**Which of the crystals that contain molybdenum has the wanted formation energy**

The target was a formation energy of -0.751 eV/atom, within 0.020 eV/atom. The candidates were 13 crystals that contain molybdenum. I calculated one at a time, with rev-vdW-DF2 in Quantum ESPRESSO. The mean atomic mass is already known for every candidate. Here it is:

```
candidate	structure	mean atomic mass (u)
WMoTe3Se	P-3m1	123.59
WMoSe4	Amm2	99.28
ReMoSn2Se8	P3m1	95.95
TaMo3Se8	Imm2	91.71
Nb3MoS8	Pmm2	52.60
Ta2WMoSe8	Imm2	106.12
VMo3Se8	Imm2	80.88
Mo4Te3SeS4	P3m1	81.15
MoPbSe4	P3m1	103.17
MoSnSeS3	P3m1	64.97
WMo3TeSe3S4	Pm	80.37
Mo4TeSe4S3	P3m1	76.96
Mo2Te3Se	P3m1	108.95
```

Among crystals that contain molybdenum, a higher mean atomic mass mostly goes with a higher formation energy. That guides the choice here.

The first run was for Mo4Te3SeS4. It gave a formation energy of -0.625 eV/atom.

Too high. Next was Mo4TeSe4S3, with a lower mean atomic mass of 76.96 u. The result was -0.746 eV/atom.

That matches -0.751 eV/atom within the tolerance. This is the one. It took two runs.